Our aim was to identify, among 11 crystals that contain silicon, a crystal with a minimum direct gap of 4.594 eV to within 0.080 eV. Each candidate's minimum direct gap was calculated in turn with BLYP in SIESTA 5.4.2. We took the crystal structures as relaxed earlier with PBEsol.

Below, each candidate appears with its mean atomic mass, which was available from the outset.

```
candidate     structure  mean atomic mass (u)
Si2GeSnO8          Imm2                 31.29
Zr3Si3N8            P-6                 33.57
Si4PbC5           I-4m2                 37.96
Si3N4            P6_3/m                 20.04
SiGe                R3m                 50.36
TiNiSi     half-Heusler                 44.88
SiSn                R3m                 73.40
SiSn3O8            Pmmm                 42.68
Hf3SiO8            Pmm2                 57.63
HfSi3C4            P3m1                 38.85
Si4SnC5           I-4m2                 29.11
```

Since earlier work on crystals that contain silicon found that a higher mean atomic mass usually accompanies a smaller minimum direct gap, the candidates were chosen with this in mind. For SiSn, the first candidate, the minimum direct gap turned out to be 0.522 eV. With the value below the target, we moved to Si3N4, whose mean atomic mass of 20.04 u is lower, and found 4.590 eV. That matches the target of 4.594 eV, and the search was complete.